Using HSE06@PBE in GPAW, we look for the biaxial strain in the (001) plane at which AlGaIn2N4 (Cm) has a minimum direct gap of 1.698 eV, give or take 0.007 eV. Before these calculations, all structures were relaxed with PBE. The workflow supports runs at -1, 0, +1 and +2 % and at no other settings.

The starting point is 0 %, with a result of 1.716 eV. The result is too high, and with just one run the direction is unclear. We therefore try −1 %, which gives 1.740 eV. The linear estimate from the last two runs is about +0.8 %. The nearest setting we can use is +1 %, and it gives 1.682 eV. Neither 0 % nor +1 % gets within the tolerance of the target, although 1.698 eV sits between their results and the two settings are neighbours. The closer result belongs to +1 %, at 1.682 eV. Drawing a straight line between the two results, the target would be reached at about +0.5 %.